Goal for AlB5N6 (R32): find the strain along [11-20] under uniaxial stress that gives a minimum direct gap of 3.92 eV, to within 0.01 eV. Runs are done in Quantum ESPRESSO at the PBE+D3(BJ) level. We can set up runs at -1.6, -0.8, 0, +0.8 and +1.6 % and at no other setting.

The first setting tried is -0.8 %, which gives 3.80 eV.

Since the value is too low and the trend is unknown, a test run follows at +0.8 %: 3.77 eV.

That step made things worse, so the search turns round to -1.6 %. Result: 3.93 eV.

Close enough to 3.92 eV. Stopped after three runs.

For reference, here is the full list of runs so far, oldest first.

```
strain (%)  minimum direct gap (eV)
-0.8                           3.80
0.8                            3.77
-1.6                           3.93
```